Finding the biaxial strain in the (100) plane that sets the strain normal to the plane of Ta2O5 (Cmmm)

We seek the biaxial strain in the (100) plane that brings the strain normal to the plane of Ta2O5 (Cmmm) to 0.69 %. The tolerance is 0.10 %. Calculations use PBE in VASP. Calculations are available only at -2, -1, +1 and +2 %.

The search begins at +1 %, with a result of -0.68 %. So far the value is too low. The next setting is -1 %, chosen because a crystal that is stretched in a plane usually gets thinner across it. It gives 0.69 %. The tolerance is met, and the search ends here.